At which shear strain between [100] and [001] would the band gap of BaTiO3 (P4mm) come to 5.279 eV, within 0.004 eV? This was determined by MN15 calculations in VASP 6.6.1. The crystal structures had been relaxed with r2SCAN before these calculations. Only the settings 0, +1.8, +3.6 and +5.4 % were available for the runs.

Starting at 0 %, the calculated value was 5.085 eV. The first run sat at one end of the range of settings and fell short of the target. With settings left on one side only, +1.8 % was chosen next. It gave 5.257 eV. Since the last step had not gone far enough, the next run went on to +3.6 %. It gave 5.273 eV. The previous step moved in the right direction without reaching the target, so the search continued at +5.4 %, which gave 5.282 eV. This was within the tolerance of the target, and the search ended after four runs.

The complete set of runs, in the order they were submitted, is given in the table that follows.

| strain (%) | band gap (eV) |
|---|---|
| 0 | 5.085 |
| 1.8 | 5.257 |
| 3.6 | 5.273 |
| 5.4 | 5.282 |